This section determines the biaxial strain in the (110) plane for which the mean nearest-neighbour distance of RuSn2 (I4/mcm) is 2.7948 Å within 0.0020 Å. All runs use r2SCAN in the unnamed plane-wave code. Runs are available at -2, -1, 0, +1 and +2 % and at no intermediate or further settings.

The run at 0 % is the first and gives 2.7892 Å. Because stretching a crystal usually moves its atoms apart, a value that is too low indicates which side to search. The next setting was +1 %, and the result was 2.7940 Å. Since this is close enough to 2.7948 Å, the search is complete.